**Selecting from crystals that contain strontium by transverse speed of sound**

Problem: find one of 15 crystals that contain strontium with a transverse speed of sound of 2.803 km/s, allowing 0.100 km/s. Calculations use PBE in CP2K, one candidate at a time.

The table lists the known mean atomic mass of every candidate.

| candidate | mean atomic mass (u) |
|---|---|
| Sr2ScTaO6 (C2/m) | 50 |
| BaSrHf2O6 (I-42m) | 68 |
| Sr6BiPN2 (Fm-3m) | 79 |
| SrSe (rock salt) | 83 |
| SrHfSe3 (cubic perovskite) | 101 |
| Sr2ZrTiO6 (Fm-3m) | 41 |
| SrZrO3 (cubic perovskite) | 45 |
| BaSrSO (R3m) | 68 |
| SrHfS3 (cubic perovskite) | 72 |
| SrLi3InTe4 (P-43m) | 82 |
| Sr2TeSe (P4/mmm) | 95 |
| SrO (rock salt) | 52 |
| SrSi2 (P4_132) | 48 |
| Sr5Pb3 (I4/mmm) | 132 |
| LiSrH3 (cubic perovskite) | 20 |

For crystals that contain strontium, earlier results indicate that the transverse speed of sound is mostly lower where the mean atomic mass is higher. The choice of candidates follows this trend. For Sr5Pb3, the first candidate, the calculation gives 1.520 km/s. This is too low, so a crystal with a lower mean atomic mass is tried next: Sr2TeSe, whose mean atomic mass is 95 u. It gives 2.329 km/s. Drawing a straight line through the last two points gives a target mean atomic mass of about 73 u. The candidate closest to this is SrHfS3, with 72 u. It yields 2.894 km/s. The search therefore ends with this crystal.